The target is a mean nearest-neighbour distance of 2.2075 Å for MgS2 (R-3m), with a tolerance of 0.0010 Å. The thickness of a film with (11-20) faces is varied between runs, each calculated with PBEsol in GPAW. At settings other than 3.9, 5.9, 7.9 and 9.8 Å, no runs could be done.

The first run, at 7.9 Å, gives 2.2347 Å. As the value is too high and its dependence on the setting is not yet known, a second calculation is performed at 9.8 Å. It yields 2.2349 Å. The last step went in the wrong direction. The next run is therefore at 5.9 Å, on the other side, and gives 2.2292 Å. The last step went in the right direction but not far enough. The next run is at 3.9 Å, further along, and gives 2.2070 Å. With this value the tolerance is met, and the search is complete.